The following runs, performed with PET-OMat-S in UPET, seek the share of Cd replaced by Hg that brings the lattice parameter c of CdNi2Pb (P-6m2) to 9.0197 Å, with a tolerance of 0.0010 Å. Calculations are available only at the following settings: 0, 33.3, 66.7 and 100 %.

The first run, at 0 %, gives 9.0061 Å. At the extreme setting used first, the value was too low. This leaves only the settings on one side to be tried. The run at 33.3 % gives 9.0193 Å. This is close enough to the target of 9.0197 Å to satisfy the tolerance. The search therefore ends, having required two runs.